**Screening crystals that contain iron for their maximum atomic spin moment**

Which of 13 crystals that contain iron has a maximum atomic spin moment of 3.446 μB, within 0.100 μB? To find out, the maximum atomic spin moment is calculated with LDA in CP2K 2026.2 for one candidate at a time. Before these calculations, the structures were relaxed with a different method, PBE.

The following table gives the density of states near the Fermi level for each candidate. All values come from earlier calculations.

| candidate | structure | DOS within 0.2 eV of the Fermi level (states/eV per atom) |
|---|---|---|
| Fe2TeSe | P-6m2 | 1.062 |
| GaFe6Bi | P-6m2 | 0.638 |
| V3Fe3Sn2 | P-6m2 | 0.799 |
| FeCoNi2B2 | Fmm2 | 0.874 |
| TiFe2BiO6 | R3 | 0.851 |
| FeSnBi2O6 | Cm | 0.353 |
| Fe3Ge | Cu3Au type | 0.837 |
| FeGe | P2_13 | 0.929 |
| FeSi | P6_3/mmc | 1.000 |
| Fe5Ni | Cmmm | 0.770 |
| La2MnFeO6 | Fm-3m | 0.247 |
| Y2MnFeO6 | Fm-3m | 0.238 |
| FeCoB2 | P2_1/m | 0.648 |

Among crystals that contain iron, a higher density of states near the Fermi level mostly goes with a smaller maximum atomic spin moment, as earlier results show. This tells us which candidates to try first.

Starting with FeGe, we obtain a maximum atomic spin moment of 1.292 μB. Too low. Following the rule of thumb, we move to a lower density of states near the Fermi level and calculate La2MnFeO6 (0.247 states/eV per atom), which gives 3.510 μB. Since the result falls within the tolerance, the search ends with this crystal.